## Strain along [11-20] under uniaxial stress as a handle on the volume per atom of Li2TaNbO6 (R3)

Here's the question: at which strain along [11-20] under uniaxial stress does the volume per atom of Li2TaNbO6 (R3) reach 10.80 Å³, to within 0.01 Å³? We answer it with MACE-MPA-0 calculations in MACE 0.3.16. Here the choice is fixed in advance: a run is possible at -4.5, -3, -1.5 and 0 % and at no other setting.

First we try 0 %, which gives 10.98 Å³. With the value too high, and given that stretching a crystal usually gives it more volume, the next setting to try is -1.5 %. It gives 10.88 Å³. Put a straight line through the last two results and it crosses the target around -2.7 %. The closest setting on offer is -3 %, which gives 10.80 Å³. Here the result is inside the tolerance, and the search is done after three runs.